Using PET-OMat-S in UPET, I calculate the transverse speed of sound of 14 crystals that contain bismuth one at a time until one gives 1.768 km/s within 0.080 km/s. The volume per atom of each candidate is known from earlier calculations and is listed below.

```
candidate	structure	volume per atom (Å³)
AlGaBi2	I-42d	33.8
LaFe2BiO6	R-3	15.4
Ca6PbBiN2	Fm-3m	23.8
Y2BiSb	R-3m	30.8
B8BiSb3As4	I-4m2	16.4
ScMn2BiO6	R3	12.2
Lu2BiSb	R-3m	29.4
B3BiSbAs	P3m1	17.8
FeRuBi2O6	R3	13.2
BaPd2Bi2	P4/mmm	28.0
AlFeBi2O6	R3	12.1
Mn3GaFe3Bi	P-6m2	13.7
Ni2BiBr	P-4m2	22.0
Sc2AlBiO6	R3	12.2
```

I chose candidates with this in mind: among crystals that contain bismuth, earlier results show that the transverse speed of sound is mostly lower where the volume per atom is larger.

1. I start with FeRuBi2O6, whose transverse speed of sound comes out at 1.985 km/s.
2. That is too high, so I take a crystal with a larger volume per atom next: LaFe2BiO6, with 15.4 Å³. It gives 2.780 km/s.
3. Contrary to the rule of thumb, LaFe2BiO6 took the value further from the target. The volume per atom clearly does not decide everything, and I go on. To bring the value down, I pick Ca6PbBiN2, with a larger volume per atom (23.8 Å³), and get 2.940 km/s.
4. The result for Ca6PbBiN2 moved away from the target, against the rule of thumb, so the volume per atom is not all that counts. I continue the search. Since the value is above the target, I choose AlGaBi2, whose volume per atom is larger at 33.8 Å³. Its result is 1.816 km/s.

It matches the target of 1.768 km/s, so the search ends with this crystal.